## Finding the share of Hf replaced by Zr that gives Hf6CN5 (C2/m) the wanted lattice parameter b

For Hf6CN5 (C2/m), we search for the share of Hf replaced by Zr that gives a lattice parameter b of 3.242 Å within 0.003 Å, calculating each setting with r2SCAN in VASP. Keep in mind that calculations are available only at 0, 16.7, 66.7, 83.3 and 100 %, so the answer has to be one of these settings.

A first run at 16.7 % gives 3.214 Å.

This is too low, and one run does not tell us which way to go. A second run at 66.7 % gives 3.243 Å. That is close enough to the target of 3.242 Å, and the search ends after two runs.